**Which pressure gives Rb2SnBr6 (Fm-3m) the wanted change in volume per atom**

Question: which pressure brings the change in volume per atom of Rb2SnBr6 (Fm-3m) to -5.83 %, within 0.50 %? Method: PBEsol in Quantum ESPRESSO 7.5. No setting other than 1, 2, 3 and 4 GPa is open for a run.

The first calculation is done at 2 GPa. It gives -9.96 %. This is too low. One run does not show which way to go, so a second run is made at 4 GPa. It gives -15.47 %. A linear estimate from the last two runs puts the target near 0.5 GPa. The run is made at 1 GPa, the closest available setting. The result is -6.10 %. This lies close enough to the target of -5.83 %. The search stops after three runs.

Runs, in the order performed:

<table>
<tr><th>pressure (GPa)</th><th>change in volume (%)</th></tr>
<tr><td>2</td><td>-9.96</td></tr>
<tr><td>4</td><td>-15.47</td></tr>
<tr><td>1</td><td>-6.10</td></tr>
</table>